The aim is to find, among 8 crystals of space group P4/mmm, one whose maximum instantaneous d-shell moment is 2.620 μB to within 0.050 μB. Each candidate is calculated in turn with PBEsol+DMFT, using w2dynamics 1.1.5 on the bands of Quantum ESPRESSO 7.5. The crystal structures used here had been relaxed beforehand with PBEsol. DMFT describes the paramagnet at 600 K.

The table below lists the maximum lasting d-shell moment for each candidate, taken from earlier calculations.

| candidate | max. lasting moment of a d shell (μB) |
|---|---|
| CrPt | 1.5 |
| GaCo4Ru3 | 0.4 |
| Sc2CoPb | 0.3 |
| Mn4Al5Fe | 2.2 |
| MnIr | 1.8 |
| CoAg | 1.7 |
| Mn2AlCo4Ge | 3.3 |
| MnFe3 | 1.8 |

Past results for crystals of space group P4/mmm point the way: a larger maximum lasting d-shell moment has mostly come with a larger maximum instantaneous d-shell moment, and the choice follows from that.

We start with Mn2AlCo4Ge, which gives a maximum instantaneous d-shell moment of 3.522 μB. The result is too high, so the next maximum lasting d-shell moment should be smaller. MnIr has 1.8 μB. It gives 2.631 μB. That fits the target of 2.620 μB, so this crystal is the answer.